Target for this search: a maximum atomic spin moment of 2.11 μB, within 0.08 μB, among 9 crystals of space group P-3m1 that contain phosphorus. Candidates are calculated in turn with PBE in VASP 6.6.1. Earlier calculations already provide volume per atom for all candidates, summarised in this table.

```
candidate	volume per atom (Å³)
MnNiP2	12.7
TaMnP2	14.4
Ca3Zn2Co2P4	18.4
MgVAsP	17.1
MnMoP2	13.6
Ca3Co2Pt2P4	18.6
Sc3Ga2Co2P4	17.3
NbMnP2	14.4
Zr4Ni2P5	16.7
```

Guiding the choice is a rule from earlier results for crystals of space group P-3m1 that contain phosphorus: as volume per atom rises, maximum atomic spin moment mostly falls.

The first candidate is MgVAsP, with a maximum atomic spin moment of 0.85 μB. Too low. Next is TaMnP2, whose volume per atom of 14.4 Å³ is smaller, with a result of 2.11 μB. With this result the crystal that was looked for has been found.